Which of 11 crystals of space group I-4m2 has an elastic constant C33 of 352 GPa, within 10 GPa? The elastic constant C33 is calculated for one candidate at a time. The calculations use PET-MAD-S 1.6 in UPET. Each candidate's mean nearest-neighbour distance comes from an earlier calculation. The table gathers these values.

```
candidate    mean nearest-neighbour distance (Å)
MgCd4Te3Se2                               2.7300
Al2GaSb2As                                2.5782
VWO4                                      1.9370
Al2GaN3                                   1.9023
Mg3Hg2S5                                  2.4878
Si3GeSn2                                  2.5214
Al2GaP3                                   2.3666
Al2GaSb3                                  2.6702
LiTa2SbN4                                 2.2020
Al2GaAs3                                  2.4562
Al3As2P                                   2.4224
```

Earlier results for crystals of space group I-4m2 show a trend. Those with a larger mean nearest-neighbour distance mostly have a lower elastic constant C33. This guides the choice.

Start with Al2GaSb3. The calculation gives 74 GPa.

This lies below the target. A smaller mean nearest-neighbour distance should help. LiTa2SbN4 is taken next, with a mean nearest-neighbour distance of 2.2020 Å. The result is 430 GPa.

Use a straight line through the two latest results. It suggests a mean nearest-neighbour distance of about 2.3046 Å. The nearest candidate left is Al2GaP3, at 2.3666 Å. It gives 123 GPa.

Consider where the search now stands. Judging by the results and the search rule, the wanted mean nearest-neighbour distance lies between 2.2020 Å and 2.3666 Å. Every candidate still untried falls outside this interval. The best result so far is that of LiTa2SbN4. It reached 430 GPa. The search therefore closes without a match.